# Biaxial strain in the (001) plane as a handle on the in-plane stress of Ti2NbMo3 (Cmmm)

So, for Ti2NbMo3 (Cmmm), we're looking for the biaxial strain in the (001) plane where the in-plane stress comes out at 2.60 GPa, within 0.70 GPa. Each run is a MACE-MPA-0 calculation in MACE. Before guessing, remember that the setting can only be -2.4, -1.2, +1.2 and +2.4 %, because those are the runs we are able to do.

Our first run is at -2.4 %, and it returns -7.36 GPa. We are too low at this point. The physics helps here: more stretching needs more tensile stress. So we move to -1.2 %, and that gives -3.47 GPa. Put a straight line through the last two results and it crosses the target around +0.7 %. The closest setting on offer is +1.2 %, which gives 3.05 GPa. Close enough to 2.60 GPa, and the search ends after three runs.

Here are all the runs from above, listed in the order they were done.

```
strain (%)  in-plane stress (GPa)
-2.4                        -7.36
-1.2                        -3.47
1.2                          3.05
```